### Search over pressure for the target lattice parameter a of Si2GeSnO8 (Pm)

For Si2GeSnO8 (Pm), we vary the pressure and calculate the lattice parameter a with MACE-MPA-0 in MACE until it meets 4.397 Å, within 0.003 Å. Only the settings 0, 2.5, 5 and 7.5 GPa are available for runs.

At 0 GPa, the first calculation yields 4.437 Å. The current result is too high, and pressure usually shortens the lattice parameters. The next run therefore uses 2.5 GPa and yields 4.417 Å. A straight line through the last two runs reaches the target at about 5.0 GPa. The nearest available setting is 5 GPa, which gives 4.398 Å. With the result inside the tolerance around the target of 4.397 Å, the search finishes after three runs.